Films that contain silver: locating a target ionisation energy

Given 8 films that contain silver, we look for one whose ionisation energy equals 6.063 eV within 0.100 eV, calculating candidates one by one with PBE in CP2K. The crystal structures were relaxed beforehand with r2SCAN. Earlier calculations give the following values of band gap for the candidates.

| candidate | crystal structure | film | band gap (eV) |
|---|---|---|---|
| Ag3PS4(100) | Pmn2_1 | 3.8 Å | 1.6 |
| InAgSe2(110) | I-42d | 12.9 Å | 0.9 |
| Ag4WO4(001) | I4/mmm | 9.7 Å | 1.5 |
| SrAgAs(11-20) | P6_3/mmc | 8.9 Å | 0.2 |
| BaAgBi(11-20) | P6_3/mmc | 9.8 Å | 0.4 |
| InAgS2(110) | I-42d | 4.2 Å | 2.1 |
| AgGaS2(110) | I-42d | 4.1 Å | 2.6 |
| Ag2CO3(001) | P2_1/m | 9.8 Å | 1.1 |

For films that contain silver, earlier results indicate that the ionisation energy is mostly higher where the band gap is larger. The choice of candidates follows this trend.

The first run concerns Ag3PS4(100) and gives 5.254 eV.

The result falls short of the target. We therefore choose InAgS2(110), whose band gap is larger (2.1 eV), and obtain 6.068 eV.

The condition is satisfied, and the search is complete after two runs.